Which share of Al replaced by Ga gives LuAlO3 (R32) the band gap we want

The task is to find the share of Al replaced by Ga at which LuAlO3 (R32) has a band gap of 4.06 eV, within 0.07 eV. I use MS2 calculations in VASP for it. These values use structures that I first relax with PBE. I can run the calculations at 0, 25, 50, 75 and 100 % and at no other settings.

Starting at 50 %, I get a value of 3.75 eV. Too low so far, and one point does not show which way to move. A second run at 100 % gives 3.25 eV.

Going by a straight line through the last two points, the target lies at about 19 %. So I take 25 %, the nearest setting, which gives 4.07 eV. It falls within the tolerance, which ends the search after three runs.